To find the biaxial strain in its plane at which WMoTe2S2 (single layer) has a mean nearest-neighbour distance of 2.521 Å (within 0.003 Å), calculations were run with Stillinger-Weber using LAMMPS. The settings covered by the runs are 0, +1.2, +2.4 and +4.8 %. No other settings can be checked with this data.

Starting at 0 %, the calculation gives 2.492 Å. Because stretching a crystal usually moves its atoms apart, a value that is too low tells us which side to search next. The next setting is +2.4 %, with a result of 2.520 Å. This is within the tolerance, and the search ends after two runs.